**A target transverse speed of sound among crystals that contain oxygen**

Which of 14 crystals that contain oxygen has a transverse speed of sound of 2.8 km/s, within 0.1 km/s? The transverse speed of sound is calculated for one candidate at a time, with r2SCAN in the unnamed code. For each candidate, the volume per atom was calculated earlier. These values appear below.

| candidate | volume per atom (Å³) |
|---|---|
| ZnCdHgO3 (C2/m) | 13.227 |
| ScAuO2 (R-3m) | 13.800 |
| MgRh2O4 (spinel) | 11.152 |
| ScInSi2O7 (C2) | 11.761 |
| ZnO (P4_2/mnm) | 12.344 |
| ZrSO (P2_13) | 15.618 |
| SrCeO3 (P3m1) | 15.340 |
| SiGe3O8 (P2/m) | 8.916 |
| Sr2LiReO6 (Fm-3m) | 12.082 |
| Al3InO6 (R-3) | 10.048 |
| YAlO3 (cubic perovskite) | 9.979 |
| MgZnO2 (P4/mmm) | 9.523 |
| Ge2CO6 (C2) | 11.091 |
| ZnCdSnO4 (Pmma) | 12.819 |

The search was guided by earlier results for crystals that contain oxygen. In these, the transverse speed of sound is mostly lower where the volume per atom is larger.

The first calculation, for Al3InO6, gives 4.9 km/s.

The result is above the target. So the next candidate has a larger volume per atom: ScAuO2, at 13.800 Å³. It gives 2.3 km/s.

By a linear estimate, the target lies at a volume per atom of about 13.078 Å³. The nearest candidate left is ZnCdHgO3 (13.227 Å³). It gives 1.7 km/s.

The value for ZnCdHgO3 moved away from the target, against expectation. The volume per atom is therefore not the whole story. The search goes on. Since the value falls short of the target, the next candidate should have a smaller volume per atom. The choice falls on Ge2CO6 (11.091 Å³), which gives 3.2 km/s.

A straight line through the last two results puts the target at a volume per atom of about 11.661 Å³. Of the remaining candidates, ScInSi2O7 comes nearest, with 11.761 Å³. It gives 4.2 km/s.

Contrary to the rule of thumb, ScInSi2O7 gives a result further from the target. The volume per atom does not account for everything. The search continues. Since the value is too high, the next candidate should have a larger volume per atom. ZnCdSnO4, with 12.819 Å³, gives 2.8 km/s.

The crystal meets the condition. The search took six runs.